We seek the biaxial strain in its plane at which Mo2SeS3 (single layer) has a film height of 3.208 Å, within 0.005 Å. The answer comes from r2SCAN calculations in VASP. We can compute results at -2.4, -1.2, 0, +1.2 and +2.4 %, and at no other setting.

A first run at 0 % gives 3.259 Å. The value is too high. A single run gives no direction, so we try -2.4 %. The result is 3.312 Å. A linear estimate from the last two runs points to about +2.3 %. We run the closest setting, +2.4 %, and get 3.211 Å. This is within the tolerance, and the search ends.